### Selecting from crystals that contain nickel by density

The workflow calculates the density of 15 crystals that contain nickel, one at a time. It stops when a result lies within 0.300 g/cm³ of 5.784 g/cm³. The calculations use LDA in ABINIT. The search uses the known mean atomic mass of each candidate, given below.

```
candidate     structure  mean atomic mass (u)
Al2NiRh         Heusler                    54
Ni2B             I4/mcm                    43
Al2NiCu             R3m                    44
ScNiSb     half-Heusler                    75
ZrNi2Sn         Heusler                    82
ZrNi2Si2         I4/mmm                    53
MgInNi2         Heusler                    64
MgNiBi     half-Heusler                    97
NiRh3             P-6m2                    92
CoNiSiSn           P4mm                    66
HfNi2Sn         Heusler                   104
InNiSn     half-Heusler                    97
NiSi2          fluorite                    38
InNiSb     half-Heusler                    98
NiIr3             P-6m2                   159
```

For crystals that contain nickel, earlier results show a trend. Where the mean atomic mass is higher, the density is mostly higher. The choice of candidates follows this trend.

1. The first calculation is for MgInNi2. The density is 7.811 g/cm³.
2. The value exceeds the target. A crystal with a lower mean atomic mass is chosen next: Al2NiCu, at 44 u. It gives 5.802 g/cm³.

The calculation for Al2NiCu yields 5.802 g/cm³, which satisfies the target. No further candidates are needed. The search used two runs.